Calculations with PBEsol in ABINIT 10.8.3 were performed for one candidate at a time, to identify which of 12 crystals that contain manganese has a maximum atomic spin moment of 2.841 μB within 0.100 μB. For each candidate, the mean nearest-neighbour distance is available from earlier calculations and is given in the following table.

| candidate | mean nearest-neighbour distance (Å) |
|---|---|
| MnN (rock salt) | 2.03 |
| MnRh (CsCl type) | 2.59 |
| MnGa4 (Im-3m) | 2.39 |
| MnCo (CsCl type) | 2.44 |
| MnAu2 (I4/mmm) | 2.74 |
| Mn3GaC (Pm-3m) | 2.04 |
| Mn2GaNiN (P4/mmm) | 2.02 |
| MnN (wurtzite) | 1.83 |
| MnCo2Sb (Heusler) | 2.57 |
| MnSb (NiAs type) | 2.69 |
| Mn3Pt (Cu3Au type) | 2.54 |
| MnCo2Si (Heusler) | 2.41 |

Among crystals that contain manganese, a larger mean nearest-neighbour distance has mostly gone with a larger maximum atomic spin moment in earlier results, and the selection was made accordingly.

First, MnCo was calculated. The result is 2.675 μB.

The value lies below the target. Mn3Pt, whose mean nearest-neighbour distance is larger at 2.54 Å, was calculated next and gives 0.577 μB.

Contrary to the expected trend, the result for Mn3Pt is further from the target. The mean nearest-neighbour distance is therefore not all that counts. Further candidates were calculated. To raise the result, a candidate with a larger mean nearest-neighbour distance was selected: MnSb, with 2.69 Å. It gives 2.878 μB.

MnSb yields 2.878 μB and thus reaches the target of 2.841 μB after three runs.